Screening crystals that contain aluminium for a given formation energy

This section asks which of 13 crystals that contain aluminium reaches a formation energy of -2.03 eV/atom, to within 0.10 eV/atom. Candidates are calculated one by one with SevenNet-0 in SevenNet 0.13.0. The volume per atom of each candidate is known from earlier calculations. The following table lists these values.

```
candidate           volume per atom (Å³)
AlGaIn2N4 (Ama2)                  13.520
Zn3AlGaO6 (R3m)                   11.241
BaAlBO3F2 (P-62c)                 12.689
AlCuO2 (P6_3/mmc)                 10.228
AlAu2PbO4 (P-3m1)                 14.260
Al2GaAs3 (P3m1)                   23.591
Zr10Al3Sn3 (P-62m)                22.192
AlGa3InAs5 (Imm2)                 24.835
AlBSbAs (Pm)                      20.551
La2AlBiO6 (R-3)                   14.250
LaAl2Pb2 (P-3m1)                  28.747
AlGaIn2O6 (P-6m2)                 11.619
Al3GaO6 (Cm)                       9.998
```

Within crystals that contain aluminium, earlier results show a trend. Those whose volume per atom is larger mostly have a formation energy that is higher. This trend guides which candidate is taken next.

AlAu2PbO4 is calculated first. The result is -1.11 eV/atom.

Since the result is too high, Al3GaO6 is chosen next for its smaller volume per atom of 9.998 Å³. It yields -2.74 eV/atom.

A straight line through the last two points indicates a volume per atom of about 11.854 Å³, and AlGaIn2O6, whose volume per atom of 11.619 Å³ is the nearest among the rest, returns -2.03 eV/atom.

This value is within the tolerance. The search thus ends after three runs with this crystal.